Search over the biaxial strain in the (100) plane for TaNbO4 (P2_1/c), target mean nearest-neighbour distance 2.037 Å, tolerance 0.002 Å. Method PBEsol, program Quantum ESPRESSO. Only the following settings are open for runs: 0, +1.2, +2.4 and +3.6 %.

At +3.6 % the first run gives 2.053 Å.
Value too high at this point. Because stretching a crystal usually moves its atoms apart, the correction points toward +2.4 %. Run at +2.4 %: 2.037 Å.
The target was 2.037 Å, and this result is within tolerance. Done.